Selection of a crystal with a target volume per atom from crystals of two elements

Among 11 crystals of two elements, the one with a volume per atom of 14.430 Å³, within 0.300 Å³, was sought. The volume per atom was calculated for one candidate at a time with HSE06 in the unnamed code. The mean atomic mass of each candidate is already known and is listed below.

```
candidate  structure  mean atomic mass (u)
Ta3Pt          Pm-3n                 184.5
Gd2O3          P-3m1                  72.5
Ti6Ta         I4/mmm                  66.9
InAg5            R32                 109.0
WB          I4_1/amd                  97.3
CoS        NiAs type                  45.5
CdO2            Pa-3                  48.1
Cu3Sn         I4/mmm                  77.3
Ta2O5           C2/c                  63.1
CuPd2         I4/mmm                  92.1
AuPd2       fluorite                 136.6
```

Among crystals of two elements, a higher mean atomic mass has been found in earlier results to go mostly with a larger volume per atom, and the choice of candidates was guided accordingly.

The calculation for InAg5, taken first, gave 18.325 Å³. As the value exceeded the target, Ta2O5, whose mean atomic mass is lower at 63.1 u, was calculated next and gave 12.012 Å³. By a linear estimate from the two latest results, the target corresponds to a mean atomic mass of about 80.7 u. The closest remaining candidate, Cu3Sn at 77.3 u, yielded 14.446 Å³. The search was accordingly concluded, this crystal being the one that was looked for.